# Search among crystals that contain aluminium for a specified elastic constant C44

Using SevenNet with SevenNet-0, the elastic constant C44 is calculated for candidates from 11 crystals that contain aluminium, one at a time, until one reaches 100 GPa within 4 GPa.

Earlier calculations give the following values of volume per atom for the candidates.

| candidate | structure | volume per atom (Å³) |
|---|---|---|
| AlGaSbAs | R3m | 26.990 |
| Al5Co4Ni | P4/m | 11.708 |
| Al2AsP | R3m | 22.113 |
| ScAlBi2O6 | R3 | 12.664 |
| Al2GaBSb4 | P3m1 | 26.760 |
| YScAl2O6 | P-3m1 | 11.329 |
| AlN | rock salt | 8.389 |
| YSc2AlO6 | R-3 | 12.086 |
| ScAl2N3 | I-4m2 | 11.877 |
| Al2CoRh | P4/mmm | 12.666 |
| AlInS3 | R3c | 19.833 |

Previous results show a tendency, within crystals that contain aluminium, for a larger volume per atom to go with a lower elastic constant C44. This informs the order in which candidates are examined.

1. First to be calculated is YScAl2O6, with an elastic constant C44 of 127 GPa.
2. The result lies above the target. The next choice, Al2CoRh, has a larger volume per atom of 12.666 Å³ and gives 75 GPa.
3. Linear estimate from the last two results: volume per atom about 12.023 Å³. Closest remaining candidate: YSc2AlO6, at 12.086 Å³. Result: 56 GPa.
4. Contrary to expectation, YSc2AlO6 takes the value further from the target, which shows that the volume per atom does not determine everything. The search goes on. With the value below the target, a candidate with a smaller volume per atom is needed, and Al5Co4Ni (11.708 Å³) gives 99 GPa.

This meets the target of 100 GPa to within tolerance, and the search among the crystals ends.